The question is at which pressure the density of states near the Fermi level of Ba3Hf3Al2 (P-4m2) equals 1.22 states/eV per atom, to within 0.01 states/eV per atom. It is answered by PBEsol calculations carried out in VASP. Runs are available only at the following settings: 0, 1.5, 3 and 6 GPa.

At 0 GPa, the calculated value is 1.24 states/eV per atom.
First run: boundary setting, value too high. Consequently only one direction is open. The next run, with 3 GPa, returns 1.20 states/eV per atom.
From a linear estimate the target lies at about 1.5 GPa. At 1.5 GPa, the nearest available setting, the value is 1.22 states/eV per atom.
This is within the tolerance, and the search ends.